Calculations at the r2SCAN level in the unnamed plane-wave code were used to locate the biaxial strain in the (0001) plane at which SiO2 (P6_422) attains a volume per atom of 13.46 Å³, to within 0.01 Å³. Runs can be carried out only at -2.4, -1.6, -0.8 and 0 %, with no intermediate settings.

At -0.8 %, the initial run returns 13.56 Å³. With the current value too high, the choice of the next setting follows from the fact that stretching a crystal usually gives it more volume. Accordingly, -2.4 % is calculated next and yields 13.36 Å³. According to a linear estimate from the last two runs, the target is reached at about -1.60 %. At -1.6 %, the closest available setting, we find 13.46 Å³. This value is within the tolerance, so the search ends after three runs.